Calculations with PBE in VASP are used to find, among 13 crystals of space group I4/mmm, a crystal whose density equals 11.685 g/cm³ to within 0.200 g/cm³. Only one candidate is calculated at a time.

Known values of the mean atomic mass are collected for every candidate in the table below.

```
candidate  mean atomic mass (u)
GaIn2P3                   65.38
Si6Ge                     34.45
Ti                        47.87
HCl                       18.23
Ti4B                      40.46
SnS3                      53.72
BeS2                      24.38
PbB2                      76.27
Be3I                      38.48
SiGe5                     65.21
BaBe3                     41.09
Ta4Sb                    169.11
HgSi4                     62.59
```

The choice of the next candidate was guided by earlier results for crystals of space group I4/mmm, according to which the density mostly rises with the mean atomic mass.

The calculation for Ti4B, chosen as the first candidate, gives 3.922 g/cm³.

This result is too low, so a crystal with a higher mean atomic mass is taken next: Ta4Sb, with a mean atomic mass of 169.11 u. It gives 11.805 g/cm³.

This is within the tolerance of the target, 11.685 g/cm³, and this crystal is therefore identified as the one sought. The search ended after two runs.